The aim here is to find the pressure at which the maximum zone-centre phonon frequency without LO shift of ScP (rock salt) reaches 354 cm⁻¹, within 4 cm⁻¹. Calculations with PBEsol in GPAW 26.7.0 provide the answer. Runs are available at 0, 4, 8, 12 and 16 GPa and at no other settings.

At 0 GPa, the opening run comes out at 323 cm⁻¹. Since the opening run was already at an extreme setting and fell short, the search could only move in one direction from there. It turned next to 8 GPa, which yields 366 cm⁻¹. A linear estimate from the last two runs points to roughly 5.8 GPa, so the next run uses the nearest available setting, 4 GPa, and yields 345 cm⁻¹. Settings 4 GPa and 8 GPa sit next to each other in the available range, and the target of 354 cm⁻¹ falls between their results. Neither is close enough to count, however. The best that can be offered is 4 GPa, which gives 345 cm⁻¹, together with a linear estimate of about 5.7 GPa for where the target would be reached.